The task is to find, among 11 crystals of space group P-3m1 that contain germanium, one with a maximum zone-centre phonon frequency without LO shift of 194.7 cm⁻¹ within 9.0 cm⁻¹. Candidates are calculated one by one with PET-OMAD-S in UPET 0.3.1.

The mean atomic mass of each candidate is already known:

| candidate | mean atomic mass (u) |
|---|---|
| Ge3SeS2 | 60.16 |
| SiGe3 | 61.49 |
| SiGe5 | 65.21 |
| Ge2Sn | 87.99 |
| Ge2Pb | 117.49 |
| GePb2Se3 | 120.66 |
| Au2Ge2Te5 | 130.80 |
| Ge3Te2S | 84.19 |
| Sc3Ge2Cl | 52.60 |
| Pt2Ge3 | 121.61 |
| Ta3SiGe2 | 119.37 |

For crystals of space group P-3m1 that contain germanium, earlier results link a higher mean atomic mass to a lower maximum zone-centre phonon frequency without LO shift in most cases. The choice of the next candidate follows this trend.

The search starts with Ge2Pb, which gives 244.7 cm⁻¹. Since the value lies above the target, Au2Ge2Te5 is chosen next for its higher mean atomic mass of 130.80 u. It yields 155.0 cm⁻¹. A straight line through the last two results puts the target at a mean atomic mass of about 124.91 u. Of the crystals left, Pt2Ge3 comes nearest (121.61 u) and gives 191.7 cm⁻¹. The result lies within the tolerance, so this crystal is the one sought. The search took three runs.